### Adjusting biaxial strain in the (0001) plane to obtain a given maximum zone-centre phonon frequency without LO shift for YSc (WC type)

I want to find the biaxial strain in the (0001) plane at which YSc (WC type) has a maximum zone-centre phonon frequency without LO shift of 197.5 cm⁻¹, within 1.0 cm⁻¹. For this, I run PBEsol calculations in Quantum ESPRESSO. The protocol allows runs at -2.4, -1.2, 0, +1.2 and +2.4 % and at no other settings.

I start at 0 %. The result is 193.1 cm⁻¹. The result falls short of the target. To see which way to move, I make a second run at -1.2 %, which gives 187.1 cm⁻¹. I estimate the target at about +0.9 % with a straight line through the previous two runs. Running at +1.2 %, the nearest setting, I obtain 197.6 cm⁻¹. The target of 197.5 cm⁻¹ is reached at +1.2 %, with 197.6 cm⁻¹. This concludes the search after three runs.

The following table records each of the runs above, in the order in which they were made.

| strain (%) | max. phonon at Γ, no LO shift (cm⁻¹) |
|---|---|
| 0 | 193.1 |
| -1.2 | 187.1 |
| 1.2 | 197.6 |